Our task concerns LiLa2FeO6 (R-3). We look for the biaxial strain in the (0001) plane at which its in-plane stress is -6.501 GPa, within 0.600 GPa. The calculations use r2SCAN and run in VASP 6.6.1. Keep in mind that only a few settings are available. They are -2.4, -1.2, +1.2 and +2.4 %.

At -1.2 %, the first calculation yields -2.994 GPa.

The current value is too high. Here the physics helps, since more stretching needs more tensile stress. The next setting is therefore -2.4 %. It gives -6.255 GPa. This is within the tolerance. So the search stops here.